For ZnCd5O6 (P-3m1), we vary the pressure until the minimum direct gap matches 0.192 eV to within 0.010 eV, calculated with r2SCAN+D4 in VASP 6.6.1. Prior relaxation of the structures used r2SCAN. Only the settings 0, 5, 10 and 20 GPa are admissible for the calculations.

We start at 5 GPa and obtain 0.263 eV.

With the result above the target and only one point available, a run at 10 GPa tests the direction. It returns 0.324 eV.

A linear estimate from the last two points places the target near −0.8 GPa. We run the closest setting, 0 GPa, and obtain 0.192 eV.

The search is complete after three runs, since this value matches the target within the tolerance.